The task is to find, among 11 crystals of space group Cm, a crystal whose formation energy is -1.1361 eV/atom to within 0.0700 eV/atom. Each candidate is calculated separately using VASP with PBEsol.

For each candidate, the mean nearest-neighbour distance from earlier calculations is listed below.

```
candidate      mean nearest-neighbour distance (Å)
Ti2NiSe2S2                                    2.39
Hf3Nb4C3N4                                    2.20
Mg6ZnCdO8                                     1.98
Li2SnTe3                                      2.70
SrCaH4C2Cl2O6                                 1.42
MgAl4GeN6                                     1.88
MgAl4SnN6                                     1.91
HfTi3ZnAu                                     2.76
Si3Ge5Sn4                                     2.47
Si5GeSnPb                                     2.45
MnFe2Ni2Pd                                    2.47
```

For crystals of space group Cm, the formation energy is mostly higher where the mean nearest-neighbour distance is larger, according to earlier results. This guided my choice.

Starting with Mg6ZnCdO8, I get -2.3335 eV/atom for the formation energy. Since the result is too low, I moved to Si3Ge5Sn4, whose mean nearest-neighbour distance is larger at 2.47 Å. The result is 0.0788 eV/atom. A straight line through the last two results puts the target at a mean nearest-neighbour distance of about 2.22 Å. Of the remaining candidates, Hf3Nb4C3N4 comes nearest (2.20 Å), and it gives -1.2551 eV/atom. The value is too low. So the next pick is Ti2NiSe2S2, whose mean nearest-neighbour distance is larger, at 2.39 Å. It gives -1.1248 eV/atom. That result, -1.1248 eV/atom for Ti2NiSe2S2, is close enough to -1.1361 eV/atom, and the search ends here after four runs.